To find the share of Sr replaced by Ba for which the formation energy of Sr4CaO5 (I4/m) equals −3.011 eV/atom within 0.010 eV/atom, we run a series of r2SCAN calculations in the unnamed code. We can run calculations at 0, 25, 50, 75 and 100 %, and at no other settings.

At 75 %, the starting point, the result is −2.832 eV/atom. The result lies above the target. To learn which way to go, we add a run at 25 %, which gives −2.935 eV/atom.

The last step went the right way but not far enough, so we continue to 0 %. It gives −3.008 eV/atom. The result falls within the tolerance, which completes the search in three runs.